# Searching sheets that contain zirconium for a chosen ionisation energy

Here the target is an ionisation energy of 5.70 eV, within 0.09 eV. There are 12 sheets that contain zirconium to choose from. We work through them one at a time with PBE+D3(BJ) in VASP 6.6.1.

From earlier calculations we have the band gap of all candidates. The table lists them.

| candidate | form | band gap (eV) |
|---|---|---|
| ZrHfO4 | 2 layers | 4.38 |
| ZrHf3Se7S | 2 layers | 0.40 |
| ZrHf2Se2S4 | single layer | 0.80 |
| ZrHfSn2S8 | single layer | 1.31 |
| ZrNCl | 3 layers | 1.80 |
| Zr2PtSnS8 | single layer | 0.96 |
| ZrHf2Se6 | 3 layers | 0.30 |
| ZrHfSnSe6 | single layer | 0.41 |
| ZrV2H2O6 | 2 layers | 2.66 |
| Zr3Se2S4 | single layer | 0.70 |
| ZrPtSn2Se8 | 2 layers | 0.37 |
| ZrHf2Ti2S10 | 2 layers | 0.52 |

Earlier work on sheets that contain zirconium helps here. In those crystals, the ionisation energy mostly rises as the band gap rises. So we pick candidates accordingly.

Our first choice is ZrHf2Se2S4. The calculation gives 5.92 eV. That is too high. So we pick a crystal with a smaller band gap: ZrHf2Ti2S10, whose band gap is 0.52 eV. It gives 6.10 eV. This goes the wrong way. ZrHf2Ti2S10 breaks the rule of thumb, which shows that the band gap alone does not decide. The search continues. A smaller band gap should bring the value down. So we try ZrHf2Se6, at 0.30 eV. The result is 5.45 eV. This is below the target. Next comes ZrHfSnSe6, whose band gap is larger: 0.41 eV. It gives 5.71 eV. This crystal meets the target of 5.70 eV. The search is complete.